Search among 11 crystals that contain cadmium for a density of 5.36 g/cm³, within 0.20 g/cm³. Method: PBEsol in GPAW, one candidate per run. For each candidate the mean atomic mass is known in advance:

```
candidate    structure  mean atomic mass (u)
HgCdTe2         P4/mmm                 142.1
CdSiAs2            R3m                  72.6
CdPbS2            R-3m                  95.9
Na2Cd3Se2S2       Cmm2                  67.3
MnCdS2           P-3m1                  57.9
MgCdHF3           Cmcm                  32.5
Zn2Cd2Se3S        Fmm2                  78.1
Al3InCd2Se8         C2                  75.2
ZnInCdPt          P4mm                 121.9
TiCdP2             R3m                  55.6
Ga2CdS4         spinel                  54.3
```

Among crystals that contain cadmium, a higher mean atomic mass mostly goes with a higher density, according to earlier results. The search uses this. MgCdHF3 is calculated first: 4.33 g/cm³. The value is too low. Ga2CdS4, with a higher mean atomic mass of 54.3 u, comes next and gives 4.52 g/cm³. That is too low. Next comes a crystal with a higher mean atomic mass: Na2Cd3Se2S2, at 67.3 u. It gives 4.31 g/cm³. Na2Cd3Se2S2 moves the value away from the target. The rule of thumb fails here, and mean atomic mass is not the only factor. The search continues. Next, with a higher mean atomic mass: Zn2Cd2Se3S (78.1 u), giving 5.36 g/cm³. With a target of 5.36 g/cm³, this crystal meets the criterion, and no further crystals are needed.